We searched 16 crystals of two elements for a crystal whose density equals 8.945 g/cm³ to within 0.400 g/cm³, calculating one candidate at a time with PBEsol in the unnamed plane-wave code.

The table below lists the mean atomic mass, known in advance for each candidate.

```
candidate    structure  mean atomic mass (u)
LaSc7            P-6m2                 56.70
WO3            P-42_1m                 57.96
RhMo3            Pm-3n                 97.69
LuS          rock salt                103.52
Fe4Pt           I4/mmm                 83.69
RbN2            I4/mmm                 37.83
VMo          CsCl type                 73.45
InSb         CsCl type                118.29
CaNi2      cubic Laves                 52.49
Ta3Si           P4_2/n                142.73
Ru9Mo            P-6m2                100.56
SnB3              R-3m                 37.78
PtTe2        CdI2 type                150.09
TaMo2        CdI2 type                124.28
AlCu7            Fm-3m                 58.98
Au3Sb            P-6m2                178.17
```

For crystals of two elements, previous results indicated that a higher mean atomic mass was mostly accompanied by a higher density. This trend was used to choose the next candidate.

The search began with SnB3, which gave 5.295 g/cm³.

As the last result was too low, the search moved to a higher mean atomic mass and took Fe4Pt (83.69 u), giving 11.455 g/cm³.

Fitting a straight line to the last two points gave a mean atomic mass of roughly 64.98 u for the target. The candidate nearest to this, AlCu7 (58.98 u), gave 8.395 g/cm³.

Since the value fell short of the target, the next candidate had a higher mean atomic mass. This was VMo (73.45 u), which gave 8.714 g/cm³.

This crystal met the requirement, and the search ended after four runs.